**Matching a set density of states near the Fermi level within crystals of space group R-3m that contain nitrogen**

Among 16 crystals of space group R-3m that contain nitrogen, one with a density of states near the Fermi level within 0.020 states/eV per atom of 0.541 states/eV per atom is sought. Calculations with PBEsol in Quantum ESPRESSO 7.5 are run for one candidate at a time.

Earlier calculations give the volume per atom for every candidate, as listed here.

```
candidate  volume per atom (Å³)
CdSiN2                    15.11
Sr2N                      28.57
Sc2Nb2CN3                 11.06
Hf3TiN4                   10.89
TiMoN2                     9.53
Zr4HfN5                   11.71
Zr5CN4                    11.98
Ru2N                      10.78
V2N                       10.31
Ta5CN4                    10.59
Hf2Ta3N5                  10.80
Hf2CN                     11.83
In2PN                     16.30
Hf5CN4                    11.56
ZrHf3N4                   11.48
Pb2HN                     16.80
```

The choice of candidates follows a pattern seen in earlier results for crystals of space group R-3m that contain nitrogen: a larger volume per atom mostly comes with a lower density of states near the Fermi level.

The first candidate is Hf2Ta3N5, and its density of states near the Fermi level comes out as 0.399 states/eV per atom. That is too low, so a crystal with a smaller volume per atom comes next: TiMoN2, with 9.53 Å³. It gives 0.529 states/eV per atom. With this result, the search has found its crystal.